The task is to find, among 9 crystals of space group P6_3/mmc that contain arsenic, a crystal whose maximum zone-centre phonon frequency without LO shift is 292.3 cm⁻¹. A deviation of 2.0 cm⁻¹ is allowed. The calculations use PET-OMat-S in UPET, one crystal after another. We already know the volume per atom of every candidate from earlier calculations. The values are as follows.

| candidate | volume per atom (Å³) |
|---|---|
| CeIrAs | 20.6 |
| MoAs | 16.3 |
| SrRhAs | 23.8 |
| SrIrAs | 23.9 |
| CaAuAs | 23.0 |
| Na3As | 25.5 |
| SrAuAs | 25.5 |
| SrPtAs | 24.2 |
| CaCuAs | 20.2 |

To choose, we look at earlier results for crystals of space group P6_3/mmc that contain arsenic. There, a lower maximum zone-centre phonon frequency without LO shift mostly goes with a larger volume per atom. Start with SrAuAs. Its maximum zone-centre phonon frequency without LO shift is 150.3 cm⁻¹. This is too low. So we pick a crystal with a smaller volume per atom: MoAs, with 16.3 Å³. It gives 293.1 cm⁻¹. This crystal meets the target of 292.3 cm⁻¹. We stop after two runs.